**Picking from crystals that contain tantalum a crystal with the right minimum direct gap**

To find a crystal with a minimum direct gap of 4.08 eV (within 0.09 eV) among 11 crystals that contain tantalum, I ran PBEsol calculations in VASP, one candidate after another. Here are the mean nearest-neighbour distances of the candidates, as known from previous calculations:

```json
[
  {"candidate": "CsLiTa2O6 (Fm-3m)", "mean nearest-neighbour distance (Å)": 2.18},
  {"candidate": "YTaGe2O6 (Fm-3m)", "mean nearest-neighbour distance (Å)": 2.17},
  {"candidate": "Ba2LuTaO6 (Fm-3m)", "mean nearest-neighbour distance (Å)": 2.20},
  {"candidate": "YTaO4 (P2_1)", "mean nearest-neighbour distance (Å)": 2.04},
  {"candidate": "Li2TaNbO6 (Fm-3m)", "mean nearest-neighbour distance (Å)": 2.13},
  {"candidate": "YScTa2O8 (C2)", "mean nearest-neighbour distance (Å)": 1.96},
  {"candidate": "NaLa2TaO6 (P2_1/c)", "mean nearest-neighbour distance (Å)": 2.10},
  {"candidate": "RbTaO3 (C2/m)", "mean nearest-neighbour distance (Å)": 2.09},
  {"candidate": "TaPO5 (P4/nmm)", "mean nearest-neighbour distance (Å)": 1.62},
  {"candidate": "LuYTaNbO8 (P2)", "mean nearest-neighbour distance (Å)": 1.97},
  {"candidate": "Ba2TaGaO6 (Fm-3m)", "mean nearest-neighbour distance (Å)": 2.17}
]
```

For crystals that contain tantalum, previous results suggest that where the mean nearest-neighbour distance is larger, the minimum direct gap is mostly smaller. I let that guide the search. For CsLiTa2O6, the first candidate, the minimum direct gap came out as 2.04 eV. The value falls short, which calls for a smaller mean nearest-neighbour distance. LuYTaNbO8, with 1.97 Å, gave 3.75 eV. A linear estimate based on the last two runs points to a mean nearest-neighbour distance of about 1.93 Å, so I took YScTa2O8, whose mean nearest-neighbour distance of 1.96 Å is the nearest remaining. It gave 3.84 eV. That is too low, so the next candidate had a smaller mean nearest-neighbour distance: TaPO5, at 1.62 Å. It gave 4.16 eV. So this is the crystal in question, and the search ended after four runs.